Out of 10 crystals that contain germanium, we want the one with a band gap of 4.880 eV, within 0.100 eV. Calculations use r2SCAN+rVV10 in the unnamed code and treat one candidate at a time. The structures used here were not relaxed with the same method: they had been relaxed with r2SCAN beforehand. The following table gives the known mean atomic mass of each candidate.

```
candidate     structure  mean atomic mass (u)
V2Co4Si3Ge         Amm2                  49.5
Sc2GeO5            C2/c                  30.3
Fe2Co3Ge          P-3m1                  60.2
Si4GeSn2C5           Cm                  40.2
FeCu2GeSe4        I-42m                  71.4
PtSiGe           P4/mmm                  98.6
V2Co4SiGe3         Amm2                  58.4
ScGa11Ge6O30         P1                  36.0
Ga2GeO5            C2/c                  36.5
HfCo4Ge6          I-42m                  77.3
```

Previous results for crystals that contain germanium indicate that the band gap is mostly smaller when the mean atomic mass is higher. That helps us choose among the candidates.

1. The first calculation, for ScGa11Ge6O30, gives 3.417 eV.
2. The result is below target, so Sc2GeO5, with a lower mean atomic mass of 30.3 u, is next. It gives 4.904 eV.

That makes it the crystal we set out to find.